Our goal: tune the strain along [1-100] under uniaxial stress until the band gap of AlBN2 (P3m1) comes to 4.258 eV, to within 0.010 eV. Each run is a PBE+D4 calculation done in CP2K 2026.2. Keep in mind that runs are possible only at -2.25, -1.5, -0.75 and 0 %, and at no other setting.

Starting at 0 %, we get 4.306 eV. Starting at the edge of the available settings gave a value above what we want. Nothing lies past that edge, so the search can only continue inward, with −1.5 %. That run gives 4.192 eV.

If we draw a straight line through the last two points, it hits the target near −0.63 %. So we run at −0.75 %, the closest available setting, and get 4.253 eV. That is within the tolerance, and the search stops after three runs.